Let us find, among 12 crystals of space group Pmmm that contain palladium, one whose formation energy is -0.301 eV/atom within 0.010 eV/atom. We calculate the candidates one by one with PBE in VASP.

The table below lists the volume per atom of each candidate, known from earlier calculations.

| candidate | volume per atom (Å³) |
|---|---|
| MnPd2Ru | 14.603 |
| Pd3Pt3Si2 | 14.678 |
| MnFeNiPd | 13.138 |
| Fe2PdPt | 13.920 |
| FeCoNiPd | 12.324 |
| NiPd3Si8 | 15.640 |
| Ni7Pd | 11.502 |
| Ce4Cu2AuPd | 21.565 |
| GaCu2Ag3Pd2 | 15.342 |
| MnCoPd2 | 13.948 |
| Ni3Pd | 12.110 |
| MnCoPdPt | 13.912 |

To choose the next candidate, we use a trend from earlier results for crystals of space group Pmmm that contain palladium: where the volume per atom is larger, the formation energy is mostly lower. We start with Ni7Pd, which gives 0.023 eV/atom. That's above the target. Next is GaCu2Ag3Pd2, whose volume per atom is larger at 15.342 Å³, and it gives -0.145 eV/atom. Too high a result points to a larger volume per atom, and NiPd3Si8, at 15.640 Å³, is calculated next, yielding -0.227 eV/atom. Since the result exceeds the target, the next candidate has a larger volume per atom. This is Ce4Cu2AuPd (21.565 Å³), which gives -0.305 eV/atom. This crystal meets the target, and we have found it after four runs.